Finding the volume per atom at which FeCo (CsCl type) reaches a target pressure

At which volume per atom does FeCo (CsCl type) attain a pressure of -22.7 GPa within 1.0 GPa? I address this question with PBE in the unnamed plane-wave code. I could only run calculations at 10.097, 10.308, 10.494, 10.518, 10.939, 11.52, 11.66 and 11.975 Å³, so the answer is restricted to these settings.

The initial run at 11.52 Å³ gives a value of -18.8 GPa. At this point my result was too high. It is known that a smaller volume means a higher pressure, so the next setting I chose was 11.975 Å³, and it yielded -23.3 GPa. The result agrees with -22.7 GPa within the tolerance, which concluded the search. In total I made two runs.